At what biaxial strain in the (0001) plane does the mean nearest-neighbour distance of Ag3AsSe3 (R3c) come to 2.4975 Å, within 0.0020 Å? Calculations with PBEsol in GPAW 26.7.0 answer this. The available settings are limited to 0, +0.75, +1.5 and +2.25 %.

We start at 0 % and get 2.4934 Å. Our current value is too low, and stretching a crystal usually moves its atoms apart. The search therefore moves to +0.75 %, which gives 2.4987 Å. This lies within the tolerance around the target of 2.4975 Å, and the search stops after two runs. If we interpolate between the runs, the value would be exactly 2.4975 Å at roughly +0.580 %.